Our question is simple to state: what biaxial strain in the (001) plane brings the minimum direct gap of InP (zinc blende) to 1.024 eV, to within 0.030 eV? Calculations with HSE06@PBE in GPAW will tell us. The geometry of each crystal comes from an earlier relaxation with PBE, a separate method. Runs are available at -2, -1, 0, +1 and +2 % and at no other settings.

To begin, we try 0 %. The result is 1.077 eV. We are above the target, so we need a second point to see the trend. At -2 % we get 1.121 eV.

Drawing a straight line through the last two results, we expect the target near +2.4 %. We run at +2 %, the closest setting we can use, and get 0.829 eV. Since 0 % and +2 % bracket the target, the next run goes in between, at +1 %. The result is 0.951 eV. None of the available settings gives a result within the tolerance. The target of 1.024 eV falls between the results for 0 % and +1 %, which are neighbours. The closest is 0 %, with 1.077 eV. Linear interpolation between the two results suggests the target would be met at about +0.4 %.